Using PBE+D3(BJ) in the unnamed plane-wave code, we look for the shear strain between [11-20] and [0001] that brings the mean nearest-neighbour distance of VSn2Se2S4 (P3m1) to 2.5202 Å, within 0.0003 Å. Keep in mind, though, that runs are possible at 0, +1.12, +2.25 and +3.38 % and nowhere in between.

First we try 0 %. That gives 2.5407 Å. The first run lay at the limit of the available settings, and its value is too high. Of the settings left, +2.25 % is taken next. The result is 2.5207 Å. The step was in the right direction but too small. At +3.38 %, further on, we get 2.5200 Å. That result is within the tolerance, and the search ends. Exactly 2.5202 Å would come at about +3.06 %, interpolating between the runs.